Problem: at which biaxial strain in the (001) plane does the Fermi velocity of HfN (rock salt) reach 10.86 ×10⁵ m/s, within 0.02 ×10⁵ m/s? I answer this with PBEsol calculations in Quantum ESPRESSO. The geometries come from a prior relaxation with LDA. I can only carry out calculations at 0, +0.5, +1 and +1.5 % and at no other setting.

Starting at +1 %, I get 10.97 ×10⁵ m/s. Since the result is too high and a single run shows no direction, I add a run at 0 %. It yields 11.17 ×10⁵ m/s. From the last two points, a straight line gives roughly +1.55 %. The closest setting I can use is +1.5 %, and it gives 10.87 ×10⁵ m/s. I am now within the tolerance of the target and stop after three runs.